Calculations with PBEsol in VASP are used to determine the share of Ga replaced by Al at which Ga4Sb3P (Amm2) attains a mean nearest-neighbour distance of 2.528 Å, to within 0.001 Å. At our disposal are runs at the settings 0, 25, 50, 75 and 100 % and at no others, and it is within this set that the answer has to be found.

The search opens with a run at 0 %, which gives 2.507 Å. The search began at an end of the available settings, where the result proved too low. With every remaining option on the opposite side, the natural next step was 50 %, and it produced 2.522 Å. On a linear estimate based on the last two runs the target lies at roughly 70 %. Of the settings available, 75 % comes closest, and there the result is 2.526 Å. The direction was right but the step too small, so the next run is made further on, at 100 %, and gives 2.528 Å. That is close enough to 2.528 Å, so no further run is needed.